This memo reports a search for the thickness of a film with (11-20) faces at which AlInP2 (P3m1) has an ionisation energy of 5.52 eV, to within 0.02 eV. All runs use r2SCAN in the unnamed code. Only the following settings can be checked: 6, 10, 14 and 18 Å.

First, at 18 Å: 5.45 eV.

The first run used the setting at one end of the range, and its value came out too low. Only settings on one side remain, so 14 Å is next. It gives 5.53 eV.

This lies within tolerance of the target of 5.52 eV, and the search ends after two runs.